For Sr2HfTiO6 (I4/m) I wanted the strain along [110] under uniaxial stress at which the density reaches 6.253 g/cm³, within 0.006 g/cm³. I searched for it with PBE calculations in VASP. The settings are limited to -1, 0, +1 and +2 %, so any run has to use one of them.

The first run, at 0 %, gave 6.329 g/cm³.

The value so far is too high. Since stretching a crystal usually lowers its density, I moved to +2 %, which gave 6.256 g/cm³. Since this lies within the tolerance, no further runs were needed. The search took two runs in total.